The minimum optical phonon frequency as a criterion for choosing among crystals of space group C2

There are 10 crystals of space group C2 to choose from. We look for one with a minimum optical phonon frequency of 83.9 cm⁻¹, within 4.0 cm⁻¹, calculating one candidate at a time with PBEsol in the unnamed plane-wave code. The table below lists the bulk modulus of each candidate, as known from earlier calculations.

| candidate | bulk modulus (GPa) |
|---|---|
| Si2GeSnO8 | 14.06 |
| Cd2Ge2AsP3 | 70.07 |
| YScTa2O8 | 169.16 |
| SnC2O6 | 98.71 |
| Y2TaNbO8 | 159.70 |
| ZnHg2Te3 | 34.76 |
| AlPSe2S2 | 22.69 |
| Al2Au2SeS3 | 51.44 |
| Ga2Cu2Te3S | 62.20 |
| Si3Ge3N8 | 227.74 |

Among crystals of space group C2, a higher bulk modulus has mostly gone with a higher minimum optical phonon frequency in earlier results. The search uses this to choose among the candidates. Starting with Si2GeSnO8, we obtain 65.1 cm⁻¹. This is too low, so a crystal with a higher bulk modulus comes next. It is ZnHg2Te3, with a bulk modulus of 34.76 GPa, and it gives 27.0 cm⁻¹. The result for ZnHg2Te3 moved away from the target, against the rule of thumb. The bulk modulus is evidently not all that counts. The search continues. Since the value is too low, the next candidate should have a higher bulk modulus. For SnC2O6 (98.71 GPa), the result is 83.8 cm⁻¹. This value is close enough to the target of 83.9 cm⁻¹. The search among the crystals ends here.